Using the unnamed code with PBEsol, we search for the strain along [1-100] under uniaxial stress at which the uniaxial stress of ZnAlSbTe (R3m) equals −1.39 GPa within 0.10 GPa. The runs are restricted to -2, -1, +1 and +2 %, and no other settings can be used.

Starting at +2 %, we obtain 1.41 GPa. Our value is too high. It is known that more stretching needs more tensile stress, so the search continues with +1 %. This gives 0.70 GPa. A straight line through the last two runs reaches the target at about −1.9 %. The nearest available setting is −2 %, which gives −1.41 GPa. The target of −1.39 GPa is met within the tolerance, and the search ends here.